**Thickness of a film with (11-20) faces as a control on the surface energy of TiWPC (R3m)**

We ask at which thickness of a film with (11-20) faces the surface energy of TiWPC (R3m) reaches 2.260 J/m², within 0.007 J/m², and answer this with PBEsol calculations in the unnamed code. Calculations are available only at the following settings: 4.7, 6.3, 7.8 and 9.4 Å.

At 6.3 Å, the initial run returns 2.385 J/m². The value lies above the target. Since one run alone cannot show the direction, we try 9.4 Å next and obtain 2.411 J/m².

The last step went the wrong way, so the next run is on the other side, at 4.7 Å. It gives 2.263 J/m². With 2.263 J/m² at 4.7 Å, the target is met, and the search is complete after three runs.